Target density of Ga3AsP2 (P3m1): search over biaxial strain in the (0001) plane

Runs with PBEsol in VASP 6.6.1 determine at which biaxial strain in the (0001) plane the density of Ga3AsP2 (P3m1) comes to 4.59 g/cm³, within 0.01 g/cm³. The available settings are limited to -2.25, -1.5, -0.75 and 0 %.

The first run, at -1.5 %, gives 4.69 g/cm³. The value so far is too high. Since stretching a crystal usually lowers its density, the next run uses -0.75 %, which gives 4.63 g/cm³.

By a straight line through the last two runs, the target lies near -0.25 %. At 0 %, the nearest available setting, the result is 4.58 g/cm³. That is close enough to the target, so the search stops here.

All runs described above are listed below in the order in which they were made.

| strain (%) | density (g/cm³) |
|---|---|
| -1.5 | 4.69 |
| -0.75 | 4.63 |
| 0 | 4.58 |